Choice of strain along [110] under uniaxial stress to reach a specified density for CdTe (zinc blende)

The aim is to find the strain along [110] under uniaxial stress at which the density of CdTe (zinc blende) reaches 5.725 g/cm³, to within 0.005 g/cm³. This is answered with r2SCAN calculations in GPAW. Runs may be carried out at -2.4, -1.2, 0, +1.2 and +2.4 %, and at no other settings.

The search begins at 0 %, where the value is 5.702 g/cm³. It is known that stretching a crystal usually lowers its density. With the present value too low, the search therefore moves to -2.4 %, which returns 5.751 g/cm³. On a linear estimate from the two most recent runs, the target lies near -1.1 %. A run at -1.2 %, the nearest available setting, gives 5.725 g/cm³. This falls within tolerance, so the search is complete after three runs.